Picking out a crystal of wanted bulk modulus from crystals that contain tin

Which of 9 crystals that contain tin has a bulk modulus of 74.76 GPa, within 4.00 GPa? We calculate the bulk modulus one candidate at a time with PBEsol in the unnamed plane-wave code.

From earlier calculations, the mean nearest-neighbour distance of every candidate is already known:

```
candidate    structure  mean nearest-neighbour distance (Å)
CuAgHgSnSe4        I-4                               2.4675
Si2Sn             Imma                               2.4516
Ge2SnC3           Imm2                               2.0029
InNi3Sn2        P6/mmm                               2.6014
PtSnSe4           Imma                               2.5388
Zn2SnO4           Pbam                               1.9509
Si3Sn5           P-43m                               2.6385
In2Ag2SnSb       P-4m2                               2.8724
Si3Sn             C2/m                               2.4039
```

The choice is guided by earlier results for crystals that contain tin: where the mean nearest-neighbour distance is larger, the bulk modulus is mostly lower. The first candidate is Ge2SnC3, with a bulk modulus of 165.50 GPa. Too high. Moving to a larger mean nearest-neighbour distance, we try PtSnSe4 (2.5388 Å) and get 36.32 GPa. A straight line through the last two results puts the target at a mean nearest-neighbour distance of about 2.3793 Å. Of the candidates left, Si3Sn comes nearest with 2.4039 Å, and it gives 76.43 GPa. Here the search ends, since this is the crystal that was looked for.